# Screening films that contain nitrogen for a target electron affinity

Sought among 8 films that contain nitrogen: an electron affinity of 2.344 eV, within 0.090 eV. Candidates are calculated one at a time with HSEsol in VASP 6.6.1. Prior structure relaxation: r2SCAN. The band gap of the candidates, from earlier calculations:

<table>
<tr><th>candidate</th><th>crystal structure</th><th>film</th><th>band gap (eV)</th></tr>
<tr><td>AlBN2(11-20)</td><td>P3m1</td><td>5.7 Å</td><td>3.583</td></tr>
<tr><td>BN(10-10)</td><td>wurtzite</td><td>11.0 Å</td><td>5.214</td></tr>
<tr><td>ZnSiN2(11-20)</td><td>P3m1</td><td>7.6 Å</td><td>2.305</td></tr>
<tr><td>ScAl2InN4(11-20)</td><td>P3m1</td><td>8.3 Å</td><td>2.495</td></tr>
<tr><td>InN(10-10)</td><td>wurtzite</td><td>6.1 Å</td><td>1.324</td></tr>
<tr><td>Sn3N4(10-10)</td><td>P6_3/m</td><td>7.6 Å</td><td>0.444</td></tr>
<tr><td>YWN3(001)</td><td>C2/c</td><td>11.6 Å</td><td>2.571</td></tr>
<tr><td>Sc5GaN6(010)</td><td>C2/m</td><td>4.7 Å</td><td>0.379</td></tr>
</table>

The search is guided by earlier results for films that contain nitrogen: where the band gap is larger, the electron affinity is mostly smaller.

1. InN(10-10) first. Its electron affinity comes out as 4.504 eV.
2. The value is above the target, so the next candidate has a larger band gap. This is AlBN2(11-20) (3.583 eV), which gives 2.356 eV.

Match found after two runs: this crystal meets 2.344 eV within tolerance.